## Locating a crystal of required density among crystals of two elements

The task is to find, among 11 crystals of two elements, one with a density of 2.4 g/cm³ ± 0.5 g/cm³. The candidates are calculated one after another with PET-MAD-S 1.6 in UPET 0.3.1.

The mean atomic mass of each candidate is already known and listed below.

```
candidate,structure,mean atomic mass (u)
FeTe2,Pnnm,103.68
Y2O3,Ia-3,45.16
InAu3,Pmmn,176.43
In2O3,Pbcn,55.53
AlPb3,Cu3Au type,162.15
TiV,WC type,49.40
NbAu2,P6/mmm,162.28
Na2O,antifluorite,20.66
ZrTa2,I4/mmm,151.04
Li3La,Fm-3m,39.93
KBi2,cubic Laves,152.35
```

The choice is guided by a trend seen in earlier results for crystals of two elements: where the mean atomic mass is higher, the density is mostly higher. The first candidate is InAu3. Its density comes out as 15.7 g/cm³. The last value is too high. Choosing a lower mean atomic mass leads to Na2O, with a mean atomic mass of 20.66 u, which gives 2.5 g/cm³. Its result lies within the tolerance, so this is the crystal that was looked for.